We now use UPET 0.3.1 and PET-OMAD-S to find out at what pressure the maximum zone-centre phonon frequency without LO shift of BP (zinc blende) comes to 888.91 cm⁻¹, allowing a tolerance of 5.00 cm⁻¹. You cannot pick any setting you like, though. A run can be carried out at 0, 5, 10 and 20 GPa only.

At 0 GPa, the first run comes out at 791.85 cm⁻¹. Our first run sat at one end of the range of settings, and the value it gave was too low. The only way forward is towards the other end, so we try 10 GPa next and obtain 841.26 cm⁻¹.

Fitting a straight line to the last two runs puts the target at about 19.6 GPa. Running at the nearest available setting, 20 GPa, we obtain 886.08 cm⁻¹. This is near enough to 888.91 cm⁻¹, so we stop after three runs.